### Searching crystals of space group R-3m that contain nickel for a target density

Task: find which of 8 crystals of space group R-3m that contain nickel has a density of 6.57 g/cm³ within 0.20 g/cm³, calculating the density with MACE-MPA-0 in MACE 0.3.16 for one candidate at a time. The mean atomic mass, already known, is listed for each candidate:

```
candidate,mean atomic mass (u)
NiAu,127.8
NaNiO2,28.4
NiCu,61.1
Al6Ni,31.5
TiNi,53.3
Ni4Pd,68.2
CoNi,58.8
NiAg,83.3
```

Earlier results for crystals of space group R-3m that contain nickel show that those with a higher mean atomic mass mostly have a higher density. This guides the choice.

Start with NiCu: 8.93 g/cm³. Too high, hence Al6Ni, with mean atomic mass 31.5 u, which is lower. It gives 3.41 g/cm³. A linear estimate places the target near a mean atomic mass of 48.4 u. Of the remaining candidates, TiNi (53.3 u) is closest and yields 6.47 g/cm³. This is the crystal sought. The search took three runs.